## Screening crystals that contain oxygen for a chosen value of Young's modulus

The task is to find which of 12 crystals that contain oxygen has a Young's modulus of 172 GPa, within 5 GPa. The Young's modulus is calculated for one candidate at a time, with SevenNet-l3i5+D3(BJ) in SevenNet 0.13.0. For reference, the table lists the volume per atom of each candidate, taken from earlier calculations.

| candidate | structure | volume per atom (Å³) |
|---|---|---|
| Mg4ZnO5 | Immm | 9.45 |
| Sc2AlInO6 | P-6m2 | 11.81 |
| Sc3SbO6 | R3 | 12.45 |
| ScTa2AlO8 | P2 | 10.97 |
| YScTa2O8 | P2 | 12.31 |
| GeCO4 | F-43m | 15.16 |
| SiO2 | P3_221 | 12.62 |
| SrCaHf2O6 | Imm2 | 13.27 |
| Ti2SiGeO8 | I-4m2 | 10.23 |
| HfCd4SiO8 | P2/m | 12.11 |
| YSc2AlO6 | P-6m2 | 12.36 |
| LaScAl2O6 | P-3m1 | 11.78 |

For crystals that contain oxygen, earlier results indicate that the volume per atom and the Young's modulus mostly move in opposite directions, with a larger volume per atom going with a lower Young's modulus. We let this guide the search.

Ti2SiGeO8 is calculated first, and its Young's modulus is 218 GPa. Since the result is above the target, we turn to a crystal with a larger volume per atom, namely LaScAl2O6 (11.78 Å³). It gives 170 GPa. We have therefore found the crystal in question and can stop here.